## Biaxial strain in the (001) plane as a control on the density of TiPt2SnS8 (C2/m)

This section traces a search for the biaxial strain in the (001) plane at which the density of TiPt2SnS8 (C2/m) equals 5.027 g/cm³, within 0.010 g/cm³, based on PBE calculations performed in VASP. It should be kept in mind that the calculations were restricted to 0, +1.2, +2.4 and +3.6 %.

The search opens with a run at 0 %, which gives 5.210 g/cm³.

The current value is too high, and the physics offers a clear guide here: stretching a crystal usually lowers its density. Following this, the search turns to +2.4 %, where the value is 5.028 g/cm³.

That result is close enough to the target, so no further runs are needed. In total the search took two runs.